I ask which of 11 crystals of space group I4/mcm has a band gap of 3.807 eV, within 0.100 eV, and calculate the band gap for one candidate at a time with r2SCAN in the unnamed code. I list the formation energy of each candidate as found in earlier calculations.

```
candidate  formation energy (eV/atom)
InTlS2                         -0.702
CsN3                            1.035
AlBiO3                         -2.225
InAgS2                         -0.394
CuAg2                           0.120
InTlSe2                        -0.675
SrHfO3                         -3.647
InTlTe2                        -0.493
KN3                             1.234
AlPd3                          -0.647
Na2Hg                          -0.185
```

In earlier results for crystals of space group I4/mcm, crystals with a higher formation energy mostly had a smaller band gap. I rely on this when picking the next candidate.

Beginning with CsN3, I get 0.000 eV. To bring the value up I take AlBiO3, whose formation energy of -2.225 eV/atom is lower. It yields 2.053 eV. Since the result lies below the target, I choose a candidate with a lower formation energy. It is SrHfO3 (-3.647 eV/atom), and the result is 4.701 eV. After three runs, I have not found a suitable crystal. The results and the search rule place the formation energy of the wanted crystal between -3.647 eV/atom and -2.225 eV/atom, and no candidate left untried lies in that interval. The nearest value I obtained was 4.701 eV, for SrHfO3.